This search runs through 12 crystals of space group Fm-3m one by one. It stops at a band gap of 3.49 eV, within 0.30 eV. All calculations use HSE06@PBE in GPAW 26.7.0. Before these calculations, each structure was relaxed with PBE. Below, each candidate appears with its known mean atomic mass.

| candidate | mean atomic mass (u) |
|---|---|
| Cs2InAgCl6 | 70.1 |
| Ba2LiAgF6 | 50.3 |
| Rb2CaMgF6 | 34.9 |
| CsTlF3 | 78.9 |
| Ba2YBiO6 | 66.9 |
| Sr6BiPN2 | 79.4 |
| Ba2YNbO6 | 55.2 |
| SrCaSn2O6 | 46.1 |
| Cs2PbF6 | 65.2 |
| Sr2ZnMoO6 | 43.3 |
| Cs2CdHgCl6 | 79.2 |
| K2SiF6 | 24.5 |

Among crystals of space group Fm-3m, a higher mean atomic mass mostly goes with a smaller band gap. Earlier results show this. The choice of candidate follows it.

The first candidate is Cs2PbF6. Its band gap comes out at 5.57 eV. Too high. Cs2CdHgCl6, with a higher mean atomic mass of 79.2 u, comes next. It yields 1.68 eV. A straight line through the last two results points to a mean atomic mass of roughly 72.7 u. Among those left, Cs2InAgCl6 is nearest with 70.1 u. Its result is 2.38 eV. The value lies below the target. A candidate with a lower mean atomic mass is needed. Ba2YBiO6, at 66.9 u, gives 3.56 eV. This is the crystal that was looked for. The search took four runs.